Using PET-OMAD-S in UPET, we calculate the entropy at 298 K of 10 crystals of three elements one by one until we find an entropy at 298 K of 33 J/(K·mol of atoms) within 1 J/(K·mol of atoms).

The table below lists the volume per atom for each candidate, taken from earlier calculations.

```
candidate     structure  volume per atom (Å³)
ZrIrSi3            I4mm                15.805
LiAlSi     half-Heusler                17.102
InBN2             P-4m2                 9.927
ScTaO4             P2/c                11.550
MgZn3Se4             Cm                23.296
NbFeAs     half-Heusler                15.016
Ga3AlAs4          P-43m                22.785
CsLuS2             R-3m                26.871
Cd2TeS            P-4m2                29.201
Al8RuOs3           Immm                13.755
```

In earlier work on crystals of three elements, crystals with a larger volume per atom mostly had a higher entropy at 298 K. We rely on this trend, within crystals of three elements, to pick the next candidate. For ZrIrSi3, the first crystal we calculate, the entropy at 298 K is 30 J/(K·mol of atoms). With the value too low, the next choice is LiAlSi, which has a larger volume per atom of 17.102 Å³ and gives 21 J/(K·mol of atoms). Against the expected trend, LiAlSi takes us further from the target. The volume per atom alone does not decide the outcome, and we go on. With the value too low, the next choice is CsLuS2, which has a larger volume per atom of 26.871 Å³ and gives 41 J/(K·mol of atoms). The linear estimate through the last two points is a volume per atom of about 22.963 Å³. We calculate Ga3AlAs4, whose volume per atom of 22.785 Å³ is closest, and get 32 J/(K·mol of atoms). So this is the crystal we were looking for.